### Biaxial strain in the (110) plane as a handle on the volume per atom of Al2GaAs3 (I-4m2)

I looked for the biaxial strain in the (110) plane that brings the volume per atom of Al2GaAs3 (I-4m2) to 22.934 Å³, within 0.030 Å³, using GFN1-xTB in tblite 0.8.0. We can only run at 0, +1, +2 and +3 %, which means the closest match among those is the best we can report.

The first setting tried is 0 %, which gives 22.439 Å³.

The current value is too low, and stretching a crystal usually gives it more volume. That makes +2 % the sensible next step. It gave 22.798 Å³.

From the last two runs, a linear estimate gives about +2.8 %. The next run is at +3 %, the closest setting available, and it gives 22.952 Å³.

That's within the tolerance, so the search is done.